## Searching crystals of space group I4/mmm for a given Debye temperature

So we have 11 crystals of space group I4/mmm to pick from. Target Debye temperature: 580.5 K, tolerance 20.0 K. Calculations are PBEsol in VASP, one crystal at a time.

What we know going in is the mean atomic mass of every candidate:

```
candidate,mean atomic mass (u)
TiMo2,80
Sc3AlN4,27
FeN,35
BaRu2As2,98
SrGa2Cd2,90
SrNi2Ge2,70
BaBe2As2,61
Mg4ZnO5,24
CsRbIBr,106
NbNi3,67
Bi2TeO2,116
```

For crystals of space group I4/mmm, a higher mean atomic mass mostly goes with a lower Debye temperature. That is what earlier results show. So it guides our choice. The first run is BaBe2As2, and it gives 345.2 K. Below target. Next is Sc3AlN4, whose mean atomic mass is lower, at 27 u. We get 930.3 K. The value is too high, so we move to a higher mean atomic mass. We take FeN (35 u) and get 577.0 K. Good. This is the crystal we wanted.